Among 12 crystals that contain sulfur, one with a shear modulus within 0.80 GPa of 13.36 GPa is sought. Calculations with PBE in VASP 6.6.1 are run for one candidate at a time.

Listed below is the volume per atom of the candidates, as found in earlier calculations.

\begin{tabular}{lrr}
\hline
candidate & structure & volume per atom (Å³) \\
\hline
MgZnSeS & P3m1 & 23.383 \\
Li8SeS3 & Pm-3m & 16.074 \\
Mg4Te3S & P-4m2 & 31.153 \\
Sb2Te2S & C2/m & 32.431 \\
MgCd2SeS2 & P3m1 & 26.286 \\
LiAgS & half-Heusler & 18.071 \\
MgZnCd2Se2S2 & Fmm2 & 25.523 \\
Ca2SeS & P-6m2 & 30.425 \\
PdS & P4\_2/m & 17.647 \\
TaInS2 & P-6m2 & 21.495 \\
MgCd2Se2S & P-3m1 & 21.799 \\
Ca4SO3 & Pm-3m & 16.777 \\
\hline
\end{tabular}

Guided by earlier results for crystals that contain sulfur, the search assumes that a larger volume per atom mostly means a lower shear modulus.

1. A first calculation for MgCd2SeS2 yields a shear modulus of 17.07 GPa.
2. That is too high, so a crystal with a larger volume per atom comes next: Ca2SeS, with 30.425 Å³. It gives 13.04 GPa.

Here the search is complete. This is the crystal that matches 13.36 GPa.